# Target band gap of Y2ScInN4 (C2/m): scan over biaxial strain in the (100) plane

The task was to find the biaxial strain in the (100) plane at which the band gap of Y2ScInN4 (C2/m) reached 0.93 eV, within 0.01 eV. This was answered with calculations using PBE in Quantum ESPRESSO 7.5. Runs could be carried out only at -1, 0, +1 and +2 %.

At 0 %, the first calculation gave 0.97 eV.

This came out too high, but one run alone did not show the direction, so a second run followed at +1 %, giving 0.93 eV. With this result inside the tolerance, the search was complete after two runs.